At which biaxial strain in the (0001) plane does the mean nearest-neighbour distance of GaIn2BiP2 (P3m1) reach 2.517 Å, within 0.001 Å? I answered this with r2SCAN calculations in VASP 6.6.1. I have -1.5, -1, -0.5 and 0 % to choose from when setting up runs, and nothing in between.

The first run, at −1 %, gives 2.513 Å. The result so far is too low. Since stretching a crystal usually moves its atoms apart, I moved to 0 %, which gives 2.520 Å. The linear estimate from the last two points is about −0.43 %. I ran the closest available setting, −0.5 %, and got 2.517 Å. The target of 2.517 Å is met within the tolerance, and the search stops.